## Finding the share of In replaced by Al that gives GaInP2 (Cm) a chosen lattice parameter a

At which share of In replaced by Al does the lattice parameter a of GaInP2 (Cm) come to 13.30 Å, within 0.02 Å? We answer this with r2SCAN calculations in the unnamed code. The available settings are 0, 33.3, 66.7 and 100 %. No others can be used.

First run: at 0 %, the value is 13.50 Å.
An extreme setting was tried first. The value there is too high. Only one direction is left open. Setting 66.7 % is run next. It yields 13.23 Å.
The results at 0 % and 66.7 % bracket the target. We try 33.3 %, which lies in between. The value is 13.34 Å.
The search ends without a match. Neighbouring settings 33.3 % and 66.7 % bracket the target 13.30 Å. Both results lie outside the tolerance. Setting 33.3 % comes closest, with 13.34 Å. Interpolating between the two gives about 45 %.